At which thickness of a film with (001) faces does the surface energy of AlAu2 (I4/mmm) reach 1.450 J/m², within 0.003 J/m²? Calculations with PBEsol in GPAW answer this. The available runs use 4.4, 8.8, 13.1 and 17.5 Å, and nothing lies in between.

The first run, at 8.8 Å, gives 1.405 J/m².

This is too low, and a single run does not show which way to go. A second run at 13.1 Å gives 1.442 J/m².

The last step goes the right way but not far enough, so we move on to 17.5 Å. It gives 1.450 J/m².

The search ends after three runs, at 17.5 Å, where the value of 1.450 J/m² meets the target of 1.450 J/m².